Wanted is the biaxial strain in the (010) plane at which the minimum direct gap of TaNbO5 (Pmc2_1) comes to 2.643 eV, give or take 0.008 eV. The answer comes from calculations with PBE in CP2K. The structures were not relaxed with the method used here. They were relaxed with LDA first. Results can be obtained at -1, 0, +1 and +2 % only.

The search begins at 0 %, which gives 2.711 eV.

The result is too high, and one run cannot show the direction. So the next run is at -1 %, which gives 2.761 eV.

A linear estimate from the last two runs puts the target at about +1.4 %. The closest setting on offer is +1 %. It gives 2.663 eV.

That moved toward the target but stopped short. A run further on, at +2 %, gives 2.621 eV.

Neither +1 % nor +2 % gives a result within the tolerance. They are neighbours, and 2.643 eV lies between their results. The nearest is +1 %, with 2.663 eV. A straight line between the two reaches the target at about +1.5 %.